The aim is to find the pressure that brings the volume per atom of Si3GeO8 (Fmm2) to 18.650 Å³, with a tolerance of 0.080 Å³. Runs were done with rigid-ion Morse in LAMMPS 22 Jul 2025. The available settings are limited to 0, 3, 6 and 12 GPa.

A first calculation was made at 12 GPa, giving 16.957 Å³. The value so far is too low. Since pressure lowers the volume per atom, the next run uses 6 GPa, which gives 17.708 Å³.

From a straight line through the two most recent results, the target should be met near -1.5 GPa. The run was made at 0 GPa, the nearest possible setting, giving 18.600 Å³. The target of 18.650 Å³ is thus met within tolerance, and the search stops here.